## Finding the biaxial strain in the (0001) plane that gives Sn4Se3S5 (P3m1) a chosen mean nearest-neighbour distance

The question is at which biaxial strain in the (0001) plane the mean nearest-neighbour distance of Sn4Se3S5 (P3m1) reaches 2.6318 Å. A tolerance of 0.0020 Å is allowed. Calculations with PBE+D3(BJ) in VASP answer it. The search is limited to the settings 0, +0.8, +1.6 and +2.4 %.

A run at 0 % comes first. It returns 2.6265 Å. The value so far is too low. We know that stretching a crystal usually moves its atoms apart. The next setting is therefore +1.6 %. It gives 2.6432 Å. A linear estimate puts the target at about +0.51 %. The closest setting we can use is +0.8 %. This yields 2.6348 Å. The search ends without a match. Neighbouring settings 0 % and +0.8 % bracket the target 2.6318 Å. Both results lie outside the tolerance. Setting +0.8 % comes closest, with 2.6348 Å. Interpolating between the two gives about +0.51 %.